The goal is a c-axis product of resistivity and mean free path of 8.6 ×10⁻¹⁶ Ω m² for CuAu (P4/mmm), within 0.1 ×10⁻¹⁶ Ω m², by adjusting the pressure. The runs below were done with r2SCAN in VASP. Of all the settings one might want, only 0, 5, 10 and 20 GPa can actually be computed.

Starting at 20 GPa, the calculation gives 8.3 ×10⁻¹⁶ Ω m².

At an end of the range, the first value was too low. There is nothing further out to try, so the search steps inward to 10 GPa, where the value is 8.6 ×10⁻¹⁶ Ω m².

That is within tolerance of the target, so the search stops here.